**Band gap of La2MgTiO6 (P2_1/c) tuned by strain along [100] under uniaxial stress**

Goal: a band gap of 3.15 eV (within 0.01 eV) for La2MgTiO6 (P2_1/c), to be reached by adjusting the strain along [100] under uniaxial stress. All runs used PBE in VASP. Settings available for the runs: 0, +1, +2 and +3 %. Nothing in between could be run.

Started at 0 %. Result: 3.20 eV.

The first run had used a setting at one end of the range, and its result was too high. Only settings on one side were left, so +2 % came next. It gave 3.11 eV.

The last two results, joined by a straight line, put the target near +1.1 %. The next run was at +1 %, the closest available, and gave 3.15 eV.

This result was close enough to the target of 3.15 eV, within the tolerance, and the search was finished.